## Search over biaxial strain in the (001) plane for a target band gap of HfSnO4 (Cmmm)

I searched for the biaxial strain in the (001) plane that gave HfSnO4 (Cmmm) a band gap of 4.687 eV within 0.010 eV, calculating each setting with PBE0@PBE in GPAW. The structures were not relaxed in these runs, as that had already been done with PBEsol. The set of settings open to calculation was 0, +0.8, +1.6 and +2.4 %, and nothing else.

At 0 %, the first result was 4.918 eV.

The result from the first run, made at an end setting, was too high. Because no setting existed past that end, the search could only continue in one direction, and +1.6 % gave 4.767 eV.

Drawing a straight line through the last two results put the target at roughly +2.45 %, so I ran the closest available setting, +2.4 %. It gave 4.689 eV.

The result was within the tolerance, which ended the search after three runs.